The goal is a volume per atom of 14.37 Å³ for ZrSnPb2O6 (Pmm2), with a tolerance of 0.03 Å³. We vary the biaxial strain in the (001) plane and calculate each case with PBEsol in the unnamed code. Not every setting can be computed. The runs are limited to -1, 0, +1 and +2 %.

Our first run is at 0 %. It yields 14.10 Å³. Here the result is too low. Since stretching a crystal usually gives it more volume, we can tell where to look rather than guess. The next run uses +2 %, and it yields 14.43 Å³.

The target lies between the results at 0 % and at +2 %. So the next run is at +1 %, between the two. It gives 14.26 Å³. No available setting meets the target. Between the neighbours +1 % and +2 % the result crosses 14.37 Å³, but both miss it by more than the tolerance. The nearer one is +2 %, which gives 14.43 Å³. Drawing a straight line between them, we would expect the target at about +1.6 %.